## Biaxial strain in the (001) plane needed to reach a target band gap in Ti3Pt3SiGe2 (I-4m2)

The task is to find the biaxial strain in the (001) plane at which Ti3Pt3SiGe2 (I-4m2) has a band gap of 0.779 eV, to within 0.020 eV. The calculations use PBE in GPAW 26.7.0. Calculations are available only at the following settings: 0, +1.5, +3 and +4.5 %.

The search starts at 0 %, and the value there is 0.868 eV.

The search began at one boundary of the settings, where the value proved too high. Moving to the only side left, it tries +1.5 % and finds 0.769 eV.

Since this lies within the tolerance, the search is finished.